We search 10 films that contain zinc for one with a minimum direct gap of 2.72 eV to within 0.06 eV, running PBE calculations in VASP 6.6.1 one candidate at a time.

For each candidate, the mean nearest-neighbour distance is known from earlier calculations and appears below.

```
candidate          crystal structure                   film  mean nearest-neighbour distance (Å)
MgZnTe2(110)                  Pmc2_1                  7.8 Å                                2.650
MgZnO2(110)                   P4/mmm                  8.6 Å                                2.133
Mg2ZnHgTe4(11-20)                R3m                 11.4 Å                                2.742
Zn2TeS(110)                        –  9 Å, S at the surface                                2.427
Zn4CdSeS4(11-20)                 R3m                  5.9 Å                                2.340
MgZnCd2Te4(010)                   Cm                 11.5 Å                                2.736
ZnSe(11-20)                 wurtzite                  4.0 Å                                2.399
ZnBeO2(110)                    I-42d                  4.6 Å                                1.652
ZnHg2Te3(010)                   Imm2                 13.7 Å                                2.734
Zn3Cd2TeS4(11-20)                R3m                  6.1 Å                                2.391
```

Among films that contain zinc, a larger mean nearest-neighbour distance has mostly gone with a smaller minimum direct gap in earlier results, which helps us decide what to try.

For Zn4CdSeS4(11-20), the first candidate, we obtain 2.22 eV. Since the result is below the target, we pick a crystal with a smaller mean nearest-neighbour distance, namely MgZnO2(110) (2.133 Å). It gives 2.45 eV. Too low. We move to ZnBeO2(110), whose mean nearest-neighbour distance is smaller at 1.652 Å, and get 2.75 eV. This is close enough, so the search ends with this crystal after three runs.